# Finding a crystal with a chosen density among crystals that contain scandium

Calculations with PBEsol in VASP 6.6.1 are used to find, among 13 crystals that contain scandium, one whose density is 5.17 g/cm³ within 0.10 g/cm³. Candidates are taken one at a time.

The table below gives the known mean atomic mass of each candidate.

```
candidate,structure,mean atomic mass (u)
Y2ScTl9,P-3m1,172
Sc3Al2InN6,Amm2,32
ScTiInC,P-6m2,55
YScTi2O6,P-3m1,33
ScH3O3,P6_3/m,14
LaScFeBiO6,R3,54
Sc2In2N3F3,C2,42
NaScHf2O6,I-42m,52
Sc3AlFe2O9,Cmmm,28
Y3Sc2InSb6,P3m1,100
ScAg,P4/nmm,76
Sc2CuAgO4,P-6m2,41
YSc2InN4,I-4m2,44
```

Among crystals that contain scandium, a higher mean atomic mass has mostly gone with a higher density in earlier results, and the choice of candidates is guided by this. The first calculation, for Sc3AlFe2O9, yields 4.80 g/cm³. This is too low, so the next candidate has a higher mean atomic mass: YScTi2O6, with 33 u. It gives 4.53 g/cm³. The value for YScTi2O6 departs from the target, contrary to expectation from its mean atomic mass. Other factors play a part, and the search proceeds. Since the result falls short of the target, YSc2InN4 is chosen next for its higher mean atomic mass of 44 u. Its value is 5.87 g/cm³. A linear estimate based on the last two results puts the required mean atomic mass at about 38 u. The nearest candidate left is Sc2CuAgO4, with 41 u, and the calculation gives 5.16 g/cm³. This is the crystal sought, as its value is close enough to 5.17 g/cm³.